### H3C8NOF2 (P2_1/c): finding the pressure that gives the wanted lattice parameter c

Goal for H3C8NOF2 (P2_1/c): find the pressure that gives a lattice parameter c of 10.5629 Å, to within 0.0500 Å. Runs are done in VASP at the optPBE-vdW level. Runs can be done only at 0, 2, 4 and 6 GPa.

At 0 GPa the result is 11.5428 Å.

So far the value is too high. Known from physics: pressure usually shortens the lattice parameters. Next run uses 2 GPa and gives 11.0042 Å.

A straight line through the last two runs reaches the target at about 3.6 GPa. The nearest available setting is 4 GPa, which gives 10.6678 Å.

The step helped but fell short. Next is 6 GPa, with 10.4268 Å.

Result: no setting found. The target, 10.5629 Å, lies between what 4 GPa and 6 GPa give. These two are neighbours and both fall outside the tolerance. Of the two, 4 GPa is closer, at 10.6678 Å. A linear estimate places the target near 4.9 GPa.